### Finding the biaxial strain in the (001) plane that gives AlGa2BN4 (P-42m) a chosen density

We want to know at which biaxial strain in the (001) plane the density of AlGa2BN4 (P-42m) comes to 4.988 g/cm³, allowing a deviation of 0.005 g/cm³. Calculations with PBEsol in VASP 6.6.1 give the answer. You may choose only among 0, +0.75, +1.5 and +2.25 %, since no other settings can be run.

The first run, at +0.75 %, gives 5.021 g/cm³.

To correct a value that is too high, we use the fact that stretching a crystal usually lowers its density. This leads to +2.25 %, and the run gives 4.953 g/cm³.

A straight line through the last two runs reaches the target at about +1.48 %. The nearest available setting is +1.5 %, which gives 4.986 g/cm³.

This meets the tolerance, and the search finishes.

The table below lists all the runs described above, in the order in which they were carried out.

\begin{tabular}{lr}
\hline
strain (\%) & density (g/cm³) \\
\hline
0.75 & 5.021 \\
2.25 & 4.953 \\
1.5 & 4.986 \\
\hline
\end{tabular}